Which biaxial strain in the (0001) plane yields the wanted in-plane stress in Zn2SeS (P3m1)

Which biaxial strain in the (0001) plane gives Zn2SeS (P3m1) an in-plane stress of −1.733 GPa? A deviation of up to 0.300 GPa is accepted. The in-plane stress is calculated with Stillinger-Weber in LAMMPS. Runs are possible only at -2.4, -1.2, +1.2 and +2.4 %.

A first calculation at −2.4 % gives −3.833 GPa.

Current value: too low. Because more stretching needs more tensile stress, we move to +1.2 %. Result: 1.564 GPa.

Assuming a straight line through the last two runs, the target falls at about −1.0 %. The nearest setting, −1.2 %, gives −1.712 GPa.

That is within the tolerance, so no further run is needed. Total: three runs.

All runs described above appear below, in order.

```
strain (%)  in-plane stress (GPa)
−2.4                       −3.833
1.2                         1.564
−1.2                       −1.712
```